Which of the crystals of space group P4/mmm that contain cobalt has the wanted mean nearest-neighbour distance

Among 13 crystals of space group P4/mmm that contain cobalt, which one has a mean nearest-neighbour distance of 2.46 Å to within 0.01 Å? We calculate the mean nearest-neighbour distance with EAM in LAMMPS 22 Jul 2025, taking one candidate at a time.

The known values of the mean atomic mass for all candidates are collected in the table below.

```json
[
  {"candidate": "Fe4CoNi2Cu", "mean atomic mass (u)": 57.91},
  {"candidate": "Fe3Co", "mean atomic mass (u)": 56.62},
  {"candidate": "CoPt", "mean atomic mass (u)": 127.01},
  {"candidate": "FeCoPd2", "mean atomic mass (u)": 81.90},
  {"candidate": "Fe2CoNi4Pd", "mean atomic mass (u)": 63.98},
  {"candidate": "FeCoNi2", "mean atomic mass (u)": 58.04},
  {"candidate": "CoPd3", "mean atomic mass (u)": 94.55},
  {"candidate": "Fe2CoPd5", "mean atomic mass (u)": 87.84},
  {"candidate": "CoCuAg2", "mean atomic mass (u)": 84.55},
  {"candidate": "CoMo3", "mean atomic mass (u)": 86.70},
  {"candidate": "Fe3Co4Ni5", "mean atomic mass (u)": 58.06},
  {"candidate": "FeCoPt2", "mean atomic mass (u)": 126.23},
  {"candidate": "Fe3Co2Ni", "mean atomic mass (u)": 57.35}
]
```

Among crystals of space group P4/mmm that contain cobalt, a higher mean atomic mass mostly goes with a larger mean nearest-neighbour distance, as earlier results show. This tells us which candidates to try first.

Our first calculation is for FeCoPd2, and the result is 2.64 Å. Since the value is too high, we choose Fe3Co, which has a lower mean atomic mass of 56.62 u. The calculation yields 2.47 Å. With this value inside the tolerance, the search is complete after two runs, and this crystal is the one sought.